At which strain along [0001] under uniaxial stress does the band gap of Mg2ZnO3 (P-3m1) come to 2.964 eV, within 0.010 eV? We settle this by calculations with PBE in VASP. Calculations are available only at the following settings: -3.6, -2.4, -1.2 and 0 %.

We begin at 0 % and obtain 2.892 eV. The opening run was placed at the edge of the range of settings. Its result fell short of the target, which leaves only the settings on one side to explore. Moving to -1.2 % gives 2.966 eV. This is within the tolerance, so the search ends here after two runs. Interpolated between the runs, the setting for exactly 2.964 eV is about -1.17 %.